The task is to find, among 8 crystals of space group P4/mbm that contain oxygen, a crystal whose minimum direct gap is 2.378 eV, within 0.100 eV. Each candidate is calculated in turn with r2SCAN as implemented in VASP. Earlier calculations provide the volume per atom for every candidate. These values are collected below.

```
candidate,volume per atom (Å³)
Pb2CBr2O3,20.0
SrHfO3,13.6
LiTaO3,11.4
SrZrO3,14.0
MoTeO6,12.8
MoSO6,10.7
Sr2ZrSnO6,13.6
AgNbO3,12.1
```

For crystals of space group P4/mbm that contain oxygen, earlier results indicate that the minimum direct gap is mostly larger when the volume per atom is larger. The search makes use of this. The search begins with Sr2ZrSnO6. Its minimum direct gap is 3.679 eV. The value exceeds the target, so we turn to a smaller volume per atom and calculate LiTaO3 (11.4 Å³), which yields 3.227 eV. With the result above the target, we continue with MoSO6, whose volume per atom is smaller at 10.7 Å³. It gives 0.175 eV. The search ends here without a match for the target of 2.378 eV. The results obtained so far, read alongside the guiding rule, indicate that the wanted crystal should have a volume per atom between 10.7 Å³ and 11.4 Å³. No candidate that remains untried has a volume per atom in this interval. Of the crystals computed, LiTaO3 came closest, with a value of 3.227 eV.